Among 8 crystals of two elements, the aim is to find one with a shear modulus of 78.4 GPa, within 3.0 GPa. The shear modulus is calculated with MACE-MPA-0 in MACE, one candidate at a time. Previous calculations have determined the mean nearest-neighbour distance of all candidates. The table gives these results.

| candidate | mean nearest-neighbour distance (Å) |
|---|---|
| NiPd (P-3m1) | 2.53 |
| Ta2Ga (P6_3/mmc) | 2.70 |
| Nb3W (P4/mmm) | 2.83 |
| ScGa3 (Cu3Au type) | 2.92 |
| Ta2C (P-31m) | 2.19 |
| TiRh3 (Cu3Au type) | 2.73 |
| CuRu (R-3m) | 2.64 |
| SrGe4 (I4/mmm) | 2.80 |

Earlier results for crystals of two elements show that the mean nearest-neighbour distance and the shear modulus mostly move in opposite directions. This trend guides the choice of candidates. For the first candidate, Ta2Ga, the shear modulus is 69.7 GPa. The value falls short of the target, so the search moves to a smaller mean nearest-neighbour distance. The next candidate, CuRu, has 2.64 Å. It yields 78.2 GPa. It meets the target of 78.4 GPa within the tolerance. The search ends after two runs.